Maximum zone-centre phonon frequency without LO shift across crystals of three elements

Which of 15 crystals of three elements gives a maximum zone-centre phonon frequency without LO shift of 253.21 cm⁻¹? We accept results within 20.00 cm⁻¹. Calculations use MACE-MPA-0 in MACE, one candidate at a time. The table below gives the known mean atomic mass of each candidate.

```
candidate            mean atomic mass (u)
Al2PtIr (Heusler)                     110
Ni3PtGe4 (R3)                          83
Ti3CN2 (C2/c)                          31
GeSn5N8 (Pm)                           56
Cr3FeSi4 (R3)                          41
Na5Sr2As3 (I4/mmm)                     51
CrMo2N3 (R-3)                          48
MnFe3Ni8 (C2/m)                        58
Sc2AsS (R-3m)                          49
Mn3Cd2O5 (I4/mmm)                      47
TiAl2Co (R3m)                          40
Hf3Nb2Se10 (I4/mmm)                   101
ZrSiGe2 (Pmm2)                         66
Nb2Co3Ir3 (P-4m2)                     117
NbAlO4 (Pmma)                          31
```

The choice is guided by earlier results for crystals of three elements. They show that a higher mean atomic mass mostly comes with a lower maximum zone-centre phonon frequency without LO shift.

Candidate 1 is Na5Sr2As3. It gives 183.63 cm⁻¹. Below target. The next choice is Cr3FeSi4, with a lower mean atomic mass of 41 u. Its result is 428.59 cm⁻¹. A linear estimate from the last two points suggests a mean atomic mass near 48 u. The closest remaining crystal is CrMo2N3, at 48 u. The result is 626.42 cm⁻¹. The result for CrMo2N3 does not follow the trend. The mean atomic mass is not the only thing that counts. Since the value is too high, we look for a higher mean atomic mass. Sc2AsS has 49 u. It gives 255.41 cm⁻¹. The target is met by Sc2AsS, which gives 255.41 cm⁻¹, after four runs.